There are 11 crystals of space group P2/m that contain copper to choose from. We want one whose mean nearest-neighbour distance is 2.47 Å, to within 0.01 Å. The mean nearest-neighbour distance is calculated for each candidate in turn, with UPET 0.3.1 at the PET-OMat-S level. For all candidates, the mean atomic mass is known in advance:

```
candidate    mean atomic mass (u)
VCuBr2F                        59
Co2Cu                          60
VCuI2F                         77
In6CoCu2Ag3                   100
Al3Cu2Ag                       53
Al2NiCu                        44
Co4NiCu2Ru                     65
Al2Cu                          39
Cu3PtSn4                      108
VCuCl2F                        41
Cu4SiSnO8                      38
```

Among crystals of space group P2/m that contain copper, a higher mean atomic mass mostly goes with a larger mean nearest-neighbour distance. This comes from earlier results. It helps us pick the next candidate. For Cu3PtSn4, the first candidate, we get 2.65 Å. This is too high. So we pick a crystal with a lower mean atomic mass: In6CoCu2Ag3, at 100 u. It gives 2.73 Å. The result for In6CoCu2Ag3 does not follow the trend. The mean atomic mass is not the only thing that counts. Since the value is too high, we look for a lower mean atomic mass. VCuI2F has 77 u. It gives 2.47 Å. This crystal matches the target within the tolerance. The search is done.